Choosing the pressure that gives ZrPbSeO2 (P4/mmm) its target band gap

Find the pressure that brings the band gap of ZrPbSeO2 (P4/mmm) to 1.379 eV within 0.009 eV. Calculations use HSE06@PBE in GPAW. The crystal structures had previously been relaxed with PBEsol. We may carry out runs at 0, 2.5, 5, 7.5 and 10 GPa and at no intermediate or additional settings.

At 5 GPa the result is 1.339 eV. Too low, but the direction cannot be judged from one point. A second run at 7.5 GPa gives 1.297 eV. Linearly, the target would lie at about 2.6 GPa. The closest setting available is 2.5 GPa. It gives 1.382 eV. This is within the tolerance of the target, so the search ends here.

All the runs mentioned so far are given in the table below, in the order of calculation.

```json
[
  {"pressure (GPa)": 5, "band gap (eV)": 1.339},
  {"pressure (GPa)": 7.5, "band gap (eV)": 1.297},
  {"pressure (GPa)": 2.5, "band gap (eV)": 1.382}
]
```